Here the task is to tune the strain along [001] under uniaxial stress until the mean nearest-neighbour distance of Al2NiRu (P4/mmm) is 2.573 Å, within 0.001 Å. The runs are done with PBE in SIESTA. Keep in mind that runs exist for 0, +1.2, +2.4 and +3.6 % only.

We start at 0 % and get 2.562 Å. The current value is too low. We know that stretching a crystal usually moves its atoms apart. That points to +2.4 % as the next setting, and it gives 2.570 Å. From a straight line through the last two points, the target should lie near +3.3 %. The closest setting we can use is +3.6 %, and there the result is 2.573 Å. This is within the tolerance, so the search ends here.